For SiO2 (P4_2/mnm), the share of Si replaced by Ge was sought at which the lattice parameter c equalled 2.7267 Å to within 0.0100 Å. The lattice parameter c was calculated with LDA using VASP 6.6.1. Only the settings 0, 25, 50, 75 and 100 % were accessible to the calculations.

A first calculation was carried out at 75 % and gave 2.8240 Å.

Being too high, the result called for a second run, since one run alone did not indicate the direction. At 25 %, the value was 2.7247 Å.

This value satisfied the tolerance set for the target, and the search finished after two runs in total.